The target is a volume per atom of 13.71 Å³ for AlCu (C2/m), with a tolerance of 0.01 Å³. The biaxial strain in the (001) plane is varied between runs, each calculated with EAM in LAMMPS. At settings other than 0, +1, +2 and +3 %, no runs could be done.

The calculation at +1 % serves as a starting point and gives 13.57 Å³. It is known that stretching a crystal usually gives it more volume. With the current value too low, the search therefore moves to +3 %, where the result is 13.71 Å³. This result is close enough to the target of 13.71 Å³, so the search stops here, after two runs in total.